**Formation energy among crystals that contain calcium**

Search among 13 crystals that contain calcium for a formation energy of −0.731 eV/atom, within 0.100 eV/atom. Each formation energy is calculated separately, with PBE in GPAW 26.7.0.

The table lists the mean nearest-neighbour distance of each candidate. The values come from earlier calculations.

| candidate | structure | mean nearest-neighbour distance (Å) |
|---|---|---|
| Ba2CaSn3O9 | Amm2 | 2.2074 |
| CaIn2BiP | P6_3mc | 2.8451 |
| CaZnAsI | Pmm2 | 2.6832 |
| Ca2ZrTiO6 | C2/m | 2.0640 |
| CaZn2As2 | P-3m1 | 2.6374 |
| CaSnO3 | cubic perovskite | 2.1958 |
| Cs4CaSn2PbBr12 | I4/mmm | 3.1700 |
| CaF2 | fluorite | 2.3877 |
| SrCaNb2O6 | P4/mmm | 2.1773 |
| BaCaAl2Ga6 | C222 | 2.7780 |
| SrCa2MgSi2 | Pmn2_1 | 2.8727 |
| CaF2 | Pmc2_1 | 2.2847 |
| CaPbP | P-6m2 | 3.0034 |

Earlier data on crystals that contain calcium help here. Those with a larger mean nearest-neighbour distance tend to have a higher formation energy. So the mean nearest-neighbour distance points to the next candidate. For CaIn2BiP, the first candidate, the calculation gives −0.404 eV/atom. The result is above the target. So the next pick is CaZnAsI, with a smaller mean nearest-neighbour distance of 2.6832 Å. It gives −0.759 eV/atom. That is close enough to −0.731 eV/atom. This crystal is the answer.